Strain along [1-100] under uniaxial stress required for a target minimum direct gap in MoSe2 (P6_3/mmc)

At which strain along [1-100] under uniaxial stress does the minimum direct gap of MoSe2 (P6_3/mmc) come to 1.318 eV, within 0.006 eV? Calculations with PBE+D3(BJ) in GPAW 26.7.0 are used to answer this. The available settings are limited to 0, +1, +2 and +3 %.

The search begins at +2 %, which gives 1.362 eV. This is above the target, and one run does not show which direction lowers it, so a second run is made at +1 %. It gives 1.402 eV. A straight line through the last two runs reaches the target at about +3.1 %. The nearest available setting is +3 %, which gives 1.317 eV. This is within the tolerance, and the search ends here.